Search over thickness of a film with (010) faces for a target electron affinity in Cd4TeSeS2 (Cm)

At which thickness of a film with (010) faces does the electron affinity of Cd4TeSeS2 (Cm) come to 4.031 eV, within 0.040 eV? We answer this with PBEsol runs in GPAW. Before these calculations, another method, r2SCAN, relaxes the crystal structures. The only settings we can calculate are 4.3, 6.4, 8.6 and 10.7 Å.

The run at 8.6 Å gives 4.204 eV. That is too high, and one run does not show which way to go. A second run at 4.3 Å gives 3.480 eV. We narrow in between 4.3 Å and 8.6 Å with a run at 6.4 Å, which yields 4.020 eV. That is within the tolerance. The search takes three runs in total.